For Pd2TeSeS2 (P2_1), we look for the share of Pd replaced by Pt that gives a band gap of 0.68 eV, to within 0.02 eV. Each run is a PW91 calculation in SIESTA 5.4.2. The crystal structures used here had been relaxed beforehand with PBEsol. We can carry out runs at 0, 25, 50, 75 and 100 % and at no other settings.

Starting at 50 %, we find 0.87 eV. We are above the target, and one run cannot show the way. A second run, at 75 %, gives 0.91 eV. The last step went the wrong way, so we turn to 0 %, on the other side. This gives 0.67 eV. This result lies within the tolerance, which completes the search. An exact value of 0.68 eV would lie, by interpolation, at about 2.5 %.